### Search among crystals that contain niobium for a target mean nearest-neighbour distance

Among 13 crystals that contain niobium, which one has a mean nearest-neighbour distance of 2.013 Å, within 0.020 Å? PBEsol calculations in VASP are run for one candidate at a time.

The mean atomic mass is known for all candidates and is given here.

| candidate | mean atomic mass (u) |
|---|---|
| Nb2InC (P6_3/mmc) | 78.2 |
| TaNb5AsP5 (Cm) | 72.9 |
| NbCu3Se3S (R3m) | 69.1 |
| TaNb3P4 (P3m1) | 72.9 |
| TiNbSi2Ge2 (F222) | 57.0 |
| Ba2NbBiO6 (Amm2) | 67.3 |
| NbPbNO2 (P4/mmm) | 69.2 |
| TaNbO4 (I4_1md) | 56.3 |
| NbMo3Si3Ge (Pm) | 67.2 |
| Ta4NbP5 (P-6m2) | 97.2 |
| Ta3NbN4 (Imm2) | 86.5 |
| Sc2TaNbO8 (Immm) | 41.0 |
| NaNb2AgO6 (R3) | 41.3 |

The choice follows a trend seen in earlier results for crystals that contain niobium. There, a higher mean atomic mass mostly means a larger mean nearest-neighbour distance. First candidate: Nb2InC, with 2.383 Å. That is too high. So the next candidate has a lower mean atomic mass: TiNbSi2Ge2, with 57.0 u. It gives 2.572 Å. For TiNbSi2Ge2, the value moved the wrong way. The mean atomic mass is not the only factor. The search goes on. Since the value exceeded the target, the next candidate was chosen with a lower mean atomic mass. The calculation for Sc2TaNbO8 (41.0 u) yielded 1.992 Å. A straight line through the last two results puts the target at a mean atomic mass of about 41.6 u. Of the candidates left, NaNb2AgO6 comes nearest, with 41.3 u. It gives 1.996 Å. This is the crystal searched for. The search ends.